Calculations with PBEsol in VASP determine at which biaxial strain in the (001) plane the mean nearest-neighbour distance of Si13Ge (Cm) reaches 2.3128 Å within 0.0030 Å. Calculations are available only at -4.5, -3, -1.5 and 0 %.

A first run at 0 % gives 2.3548 Å. -3 % is chosen next because the value is too high and stretching a crystal usually moves its atoms apart. It gives 2.3147 Å. The result matches the target of 2.3128 Å within tolerance, and no further runs are needed.